### Matching a wanted density among crystals that contain oxygen

The goal is a crystal with a density of 6.4 g/cm³, within 0.1 g/cm³, from a pool of 10 crystals that contain oxygen. Calculations with SevenNet-0, run in SevenNet, check the candidates one by one. The following table lists the known mean atomic mass of each candidate.

```
candidate	mean atomic mass (u)
FeSnBi2O6 (Cm)	68.85
SrCeCuO4 (I4mm)	50.75
Pb6S5O (C2/m)	118.29
BaCaTi2O6 (Imm2)	36.91
Mg2ZnCd3O6 (Cm)	45.60
BaSrSnPbO6 (Pmm2)	64.69
Ba2TiSnO6 (Fm-3m)	53.72
BaSrZr2O6 (R3m)	50.34
BaSrTa2O6 (Amm2)	68.28
BaSrIn2O5 (Cm)	59.40
```

A pattern from earlier results for crystals that contain oxygen helps here: those whose mean atomic mass is higher mostly have a density that is higher.

The first candidate is BaSrTa2O6, with a density of 8.1 g/cm³.

The result lies above the target. We move to a crystal with a lower mean atomic mass, BaCaTi2O6 (36.91 u), and get 4.8 g/cm³.

The last two results, taken along a straight line, suggest a mean atomic mass of about 52.12 u. Among the remaining candidates, SrCeCuO4 with 50.75 u lies closest. Its result is 6.4 g/cm³.

That is close enough to the target to end the search, after three runs, with this crystal.